The aim is to find, among 14 crystals that contain germanium, one with an effective electron mass of 0.595 mₑ (tolerance 0.010 mₑ). Each candidate is calculated in turn with r2SCAN in VASP 6.6.1. For reference, here is the band gap of every candidate, taken from earlier calculations:

```
candidate,structure,band gap (eV)
MgHgGe2As4,I-4,0.3
Si3GeO8,P2,5.1
SiGeN2O,Cc,4.5
ScTaGe2O6,Fm-3m,1.9
TiGeO4,R-3m,4.5
SiGeSnS6,Cc,2.2
Hf2SiGeO8,C2/m,2.3
HfSiGe2O8,Pm,2.5
Zn4SiGeO8,I-4,2.9
Si2GeSnO8,C2/m,3.4
CaMgGe4O10,P1,3.3
MgZnSiGeN4,P1,3.5
Si5Ge6Sn,Pm,0.5
Hf2SiGeO8,I-4m2,5.6
```

Earlier results for crystals that contain germanium show that those with a larger band gap mostly have a larger effective electron mass. That guides the choice here.

Starting with CaMgGe4O10, the effective electron mass comes out as 0.348 mₑ. Too low. Moving to a larger band gap, I ran MgZnSiGeN4 (band gap 3.5 eV) and got 0.289 mₑ. The result for MgZnSiGeN4 moved away from the target, against the rule of thumb, so band gap is not the only factor. Since the value is too low, a larger band gap is needed. SiGeN2O, with 4.5 eV, gives 0.425 mₑ. That is below target. Next is Si3GeO8, with a larger band gap of 5.1 eV. Result: 0.438 mₑ. Below target, so the next candidate has a larger band gap: Hf2SiGeO8 (I-4m2) at 5.6 eV. It gives 0.594 mₑ. That is close enough to 0.595 mₑ to be within the tolerance, so this crystal is the one sought.